## Shear modulus screening of crystals that contain tungsten

We search 11 crystals that contain tungsten for a shear modulus of 163 GPa within 5 GPa, running PET-OMAD-S in UPET on one candidate after another. The following table gives the formation energy of the candidates, taken from earlier calculations.

| candidate | formation energy (eV/atom) |
|---|---|
| WMo2N3 (Cmc2_1) | -0.5523 |
| Nb2WCN2 (P3m1) | -0.8995 |
| TaNb2WC4 (R3m) | -0.4420 |
| VW3Si6Ge2 (C2/m) | -0.3543 |
| TiAlWMo (F-43m) | -0.0983 |
| WSn2 (P6_222) | 0.4132 |
| Ta2WMo2 (C2/m) | -0.0829 |
| TaW2Mo (F-43m) | -0.0946 |
| W4Si3Ge5 (Imm2) | -0.1681 |
| HfTa4WC6 (P3m1) | -0.6165 |
| WSiGe (Pmc2_1) | -0.2158 |

Within crystals that contain tungsten, a higher formation energy mostly means a lower shear modulus, as earlier results show. This trend steers the selection.

The first candidate is Ta2WMo2, with a shear modulus of 76 GPa.

Below target. Next comes HfTa4WC6, with a lower formation energy (-0.6165 eV/atom), and the result is 160 GPa.

HfTa4WC6 returns 160 GPa and meets the target, which closes the search after two runs.